Search over shear strain between [11-20] and [1-100] for a target band gap of Al3SbAs2 (P3m1)

At which shear strain between [11-20] and [1-100] does the band gap of Al3SbAs2 (P3m1) reach 0.227 eV, within 0.020 eV? PBEsol calculations in GPAW answer this. Only 0, +2.25, +4.5 and +6.75 % are available as settings for the runs.

A first calculation at 0 % yields 0.701 eV. The first run used an end setting of the range and its result was too high, so only settings on one side remain. The next is +2.25 %, which gives 0.568 eV.

A linear estimate based on the last two runs gives about +8.0 %. The closest setting available is +6.75 %, with 0.229 eV. That meets the target 0.227 eV within the tolerance. Search complete after three runs.